Which of 8 crystals of space group C2/m has a transverse speed of sound of 4.4 km/s, within 0.2 km/s? We calculate the transverse speed of sound for one candidate at a time with PET-MAD-S 1.6+D3(BJ) in UPET. Earlier calculations give the mean nearest-neighbour distance of each candidate, as listed below.

| candidate | mean nearest-neighbour distance (Å) |
|---|---|
| Sc5AlN6 | 2.17 |
| Sb2Te2Se | 2.89 |
| K4AgAuP2 | 2.85 |
| Sc4GaN5 | 2.19 |
| ScInN2 | 2.24 |
| Sc5InN6 | 2.23 |
| Sc2Al2GaN5 | 2.05 |
| Li2ScBiS4 | 2.62 |

Earlier results for crystals of space group C2/m show that those with a larger mean nearest-neighbour distance mostly have a lower transverse speed of sound. This guides the choice of the next candidate.

1. A calculation on Li2ScBiS4 opens the search and returns 2.8 km/s.
2. The result lies below the target. We move to a smaller mean nearest-neighbour distance and take ScInN2 (2.24 Å), which yields 4.4 km/s.

That identifies the crystal in question, which ends the search after two runs.